Finding the share of Si replaced by C that gives Si3Ge4Sn3 (R3m) a chosen volume per atom

The aim is a volume per atom of 20.05 Å³ for Si3Ge4Sn3 (R3m), within 0.30 Å³, and the setting to vary is the share of Si replaced by C. Each run is a PBEsol calculation in GPAW 26.7.0. The runs I have available cover 0, 16.7, 50, 83.3 and 100 % and nothing in between.

The first run, at 16.7 %, gives 24.09 Å³.

The result lies above the target, and a second run is needed to find the direction. At 50 % it comes out at 21.83 Å³.

From a straight line through the two latest points I estimate about 76 %. So I run at 83.3 %, the nearest setting available, and find 19.90 Å³.

This is near enough to 20.05 Å³, and the search is finished.